Which of 8 crystals of space group F-43m has a formation energy of −0.517 eV/atom, within 0.080 eV/atom? I calculate the formation energy with r2SCAN in VASP 6.6.1, one candidate at a time.

Earlier calculations give the mean nearest-neighbour distance for each candidate, as listed here.

```
candidate   mean nearest-neighbour distance (Å)
NbAlCuPt                                   2.69
V4GaO8                                     1.89
V4GaS8                                     2.29
BaNaLaTeO6                                 2.13
CsNaYTlCl6                                 2.85
Li2AgBi                                    2.94
KCaNbWO6                                   2.13
V4GaSe8                                    2.42
```

Earlier results for crystals of space group F-43m show that those with a larger mean nearest-neighbour distance mostly have a higher formation energy. I use this to choose the next candidate.

The first candidate is V4GaSe8, and its formation energy comes out as −0.919 eV/atom. I need a higher value, so I go to a crystal with a larger mean nearest-neighbour distance. For NbAlCuPt, with 2.69 Å, I get −0.477 eV/atom. This is the crystal I was after, which ends the search.